Finding the pressure that gives Si (diamond) a chosen lattice parameter a

Which pressure gives Si (diamond) a lattice parameter a of 5.321 Å, within 0.006 Å? We answer this with r2SCAN+rVV10 calculations in VASP. The answer has to come from a fixed set of settings, because runs are possible only at 0, 2, 4, 6 and 8 GPa.

We start with 0 GPa and obtain 5.431 Å. So far the result is too high. We know that pressure usually shortens the lattice parameters. This points us to 4 GPa, and the run there gives 5.364 Å. A linear estimate from the last two runs points to about 6.6 GPa. We run at 6 GPa, the closest setting we have, and get 5.334 Å. The last step goes the right way but not far enough, so we move on to 8 GPa. It gives 5.306 Å. Settings 6 GPa and 8 GPa are neighbours, and their results bracket 5.321 Å. Neither result is close enough. We report 6 GPa as the closest, at 5.334 Å, and a linear interpolation puts the target near 6.9 GPa.